**The maximum zone-centre phonon frequency without LO shift of LaAl2Ge2 (P-3m1) as a function of biaxial strain in the (0001) plane**

For LaAl2Ge2 (P-3m1), we seek the biaxial strain in the (0001) plane giving a maximum zone-centre phonon frequency without LO shift of 287 cm⁻¹, with a tolerance of 1 cm⁻¹, from PBEsol calculations carried out in GPAW. Calculations are available only at -1.5, -0.75, 0, +0.75 and +1.5 %.

The calculation at -0.75 %, the starting point, gives 302 cm⁻¹.

This is above the target, and a single run does not show which way to move, so a second run is made at -1.5 %. It gives 309 cm⁻¹.

From the last two runs, a linear estimate puts the target at about +0.86 %. The closest available setting is +0.75 %, which gives 288 cm⁻¹.

This result lies within the tolerance, which ends the search after three runs.